Question: which of the 10 crystals that contain silicon reaches a mean nearest-neighbour distance of 1.64 Å, within 0.03 Å? It is answered by calculating one candidate at a time with r2SCAN in VASP. Already available for every candidate is its mean atomic mass:

| candidate | structure | mean atomic mass (u) |
|---|---|---|
| SiSn | I-4m2 | 73 |
| VPt2Si3 | Pmc2_1 | 88 |
| SiGe | I2_12_12_1 | 50 |
| Hf2SiGeO8 | Imm2 | 49 |
| Si3CO8 | C2/m | 19 |
| Ta2V2Si7Ge | Imm2 | 61 |
| Co2NiSi6 | P-3m1 | 38 |
| SrCaSi4 | P2/c | 40 |
| SnSiO3 | cubic perovskite | 39 |
| HfSiC2 | R3m | 58 |

For crystals that contain silicon, earlier results suggest that a higher mean atomic mass mostly comes with a larger mean nearest-neighbour distance. The candidates are picked with this in mind. First comes SnSiO3. Its mean nearest-neighbour distance is 1.99 Å. The result lies above the target, so Si3CO8, whose mean atomic mass is lower at 19 u, is tried. It gives 1.65 Å. That matches the target of 1.64 Å, and the search stops after two runs.